# Finding the biaxial strain in the (0001) plane that gives Al5GaAs3P3 (P3m1) a chosen density

The aim is to find the biaxial strain in the (0001) plane at which Al5GaAs3P3 (P3m1) has a density of 3.234 g/cm³, within 0.009 g/cm³. The runs were made with GFN1-xTB in tblite 0.8.0. For this question the available settings are -2, -1, 0, +1 and +2 %. No other values can be computed.

The search starts at −2 %, with a result of 3.425 g/cm³.
It is known that stretching a crystal usually lowers its density. As the value obtained so far is too high, the search moves to −1 %, and the result there is 3.377 g/cm³.
Following a straight line through the last two runs, the target lies near +2.0 %. The next run uses +2 %, the nearest setting, and gives 3.237 g/cm³.
This is close enough to the target to fall within the tolerance, and the search finishes with three runs.

Below, the same runs are summarized in a single table, ordered as they were carried out.

| strain (%) | density (g/cm³) |
|---|---|
| −2 | 3.425 |
| −1 | 3.377 |
| 2 | 3.237 |